At what biaxial strain in the (0001) plane does the electronic permittivity of GaAlN2 (P3m1) reach 5.176, within 0.009? Calculations with PBE in the unnamed code answer this. Runs are possible only at -2, -1, 0, +1 and +2 %.

The first setting tried is 0 %. It yields 5.198. This is too high. With a single run the direction is unknown, so we test +1 % and get 5.250. The result moved away from the target, so we reverse and try −1 %. This gives 5.155. Result of the search: no setting fits. 5.176 sits between the values for the neighbours −1 % and 0 %, and both are too far off. The nearer is −1 %, at 5.155. Joining the two results by a straight line gives about −0.5 %.

Below is every run so far, listed in order of execution.

\begin{tabular}{lr}
\hline
strain (\%) & electronic relative permittivity \\
\hline
0 & 5.198 \\
1 & 5.250 \\
-1 & 5.155 \\
\hline
\end{tabular}